Aim of this experiment: find, among 9 crystals of space group Imm2, one with a volume per atom of 16.0 Å³ (tolerance 0.8 Å³). Method: PBEsol in the unnamed code, one candidate after the other.

For every candidate, the mean atomic mass is known beforehand. It is given in the following table.

```json
[
  {"candidate": "Ir", "mean atomic mass (u)": 192.22},
  {"candidate": "GaSb", "mean atomic mass (u)": 95.74},
  {"candidate": "V4GeS8", "mean atomic mass (u)": 40.99},
  {"candidate": "Mg4H7F", "mean atomic mass (u)": 10.27},
  {"candidate": "LiTi2O4", "mean atomic mass (u)": 23.81},
  {"candidate": "NbAs", "mean atomic mass (u)": 83.91},
  {"candidate": "MoBi", "mean atomic mass (u)": 152.47},
  {"candidate": "Os2Ge", "mean atomic mass (u)": 151.03},
  {"candidate": "HgSb", "mean atomic mass (u)": 161.18}
]
```

Previous results for crystals of space group Imm2 suggest a rule we can use here: a higher mean atomic mass mostly comes with a larger volume per atom. We pick candidates accordingly.

1. We begin with LiTi2O4. Result: 9.8 Å³.
2. Too low. The next candidate should have a higher mean atomic mass, so we take NbAs, whose mean atomic mass is 83.91 u. Result: 23.7 Å³.
3. From a linear estimate through the two most recent results, the target should lie at a mean atomic mass of about 50.62 u. The next candidate is V4GeS8, with 40.99 u, and it gives 16.6 Å³.

The search is complete: this is the crystal we were after, found after three runs.